At which share of As replaced by P does the maximum zone-centre vibration frequency of CoNiAs2 (Pmma) reach 381.5 cm⁻¹, within 4.0 cm⁻¹? Calculations with PET-OMat-S in UPET are used to find it. The available settings are 0, 25, 50, 75 and 100 %, and runs at any other setting are not possible.

A first calculation at 25 % yields 343.3 cm⁻¹. The value is too low, and a single point gives no direction. A second run at 75 % gives 366.3 cm⁻¹. The direction was right, but the step was too short. Continuing to 100 % gives 383.5 cm⁻¹. This matches the target within tolerance. Three runs in total. By interpolation, the setting for exactly 381.5 cm⁻¹ is about 97.1 %.

For reference, the runs described so far, in the order they were made:

| share replaced (%) | max. vibration at Γ (cm⁻¹) |
|---|---|
| 25 | 343.3 |
| 75 | 366.3 |
| 100 | 383.5 |